**Picking one of the crystals that contain selenium by its minimum direct gap**

The question: which of 11 crystals that contain selenium has a minimum direct gap of 0.61 eV, within 0.10 eV? The minimum direct gap is calculated with WC in GPAW 26.7.0, one candidate at a time. Before these calculations, all structures had been relaxed with r2SCAN.

The table gives the known mean atomic mass of each candidate:

<table>
<tr><th>candidate</th><th>structure</th><th>mean atomic mass (u)</th></tr>
<tr><td>SiPb2Se4</td><td>P2_1/c</td><td>108</td></tr>
<tr><td>Zn2SeS</td><td>P-4m2</td><td>60</td></tr>
<tr><td>Rb2CdSeSO6</td><td>R-3m</td><td>45</td></tr>
<tr><td>ZnCdTeSe</td><td>R3m</td><td>96</td></tr>
<tr><td>NaHSeO4</td><td>P2_1/c</td><td>24</td></tr>
<tr><td>Cs2Se</td><td>Pnma</td><td>115</td></tr>
<tr><td>Al2Se3</td><td>I4_1md</td><td>58</td></tr>
<tr><td>AlInSe3</td><td>Cm</td><td>76</td></tr>
<tr><td>Tl3AsSe2S</td><td>Cm</td><td>125</td></tr>
<tr><td>Cs2Se</td><td>Fdd2</td><td>115</td></tr>
<tr><td>Ta3VSe10</td><td>Amm2</td><td>99</td></tr>
</table>

Among crystals that contain selenium, a higher mean atomic mass mostly goes with a smaller minimum direct gap. Earlier results show this. It guides which candidate to try next.

Starting with Cs2Se (Fdd2), we obtain 2.09 eV. The last result is too high. So the next candidate has a higher mean atomic mass: Tl3AsSe2S, at 125 u. It gives 0.62 eV. This crystal is the one sought. The search took two runs.